Finding the pressure at which AlGa2AsP2 (P3m1) reaches a target minimum direct gap

At which pressure does the minimum direct gap of AlGa2AsP2 (P3m1) reach 2.39 eV, within 0.02 eV? This section answers the question with G0W0@PBE calculations in ABINIT. The structures were taken from an earlier relaxation with PBEsol. Calculations are available only at 0, 2, 4 and 6 GPa.

Beginning at 0 GPa, the calculation returns 2.21 eV.

A value that is too low at the extreme setting of the range leaves only one direction open. The search continued with 2 GPa and obtained 2.38 eV.

This meets the target 2.39 eV within the tolerance, and no further run is needed.